# A hunt through crystals of space group P31m for a given elastic constant C44

Which of 13 crystals of space group P31m has an elastic constant C44 of 27.58 GPa, within 2.00 GPa? We calculate the elastic constant C44 of one candidate at a time with PET-OMat-S+D3(BJ) in UPET 0.3.1.

The following table collects the mean nearest-neighbour distance of each candidate, as known from earlier calculations.

| candidate | mean nearest-neighbour distance (Å) |
|---|---|
| Sn3Se5S | 2.673 |
| Cd6Te5Se | 2.753 |
| AlGa3In2N6 | 1.956 |
| In6As5N | 2.446 |
| Hg6TeS5 | 2.585 |
| Cd6TeS5 | 2.560 |
| In5BN6 | 1.914 |
| MgZn3Hg2Se6 | 2.499 |
| MgZn3Be2Se6 | 2.329 |
| ScIn5N6 | 2.139 |
| Zn6TeS5 | 2.353 |
| Sc2Al3InN6 | 1.944 |
| GaIn2B3P3N3 | 1.802 |

Earlier data on crystals of space group P31m suggest that the mean nearest-neighbour distance and the elastic constant C44 move apart: a larger mean nearest-neighbour distance mostly comes with a lower elastic constant C44. The choice of candidates follows this.

Sc2Al3InN6 goes first, with an elastic constant C44 of 58.74 GPa. Too high. We turn to Zn6TeS5, whose mean nearest-neighbour distance is larger at 2.353 Å, and obtain 23.71 GPa. A straight line through the last two results puts the target at a mean nearest-neighbour distance of about 2.308 Å. Of the remaining candidates, MgZn3Be2Se6 comes nearest with 2.329 Å, and it gives 26.20 GPa. The result meets the target of 27.58 GPa, so this crystal is the answer.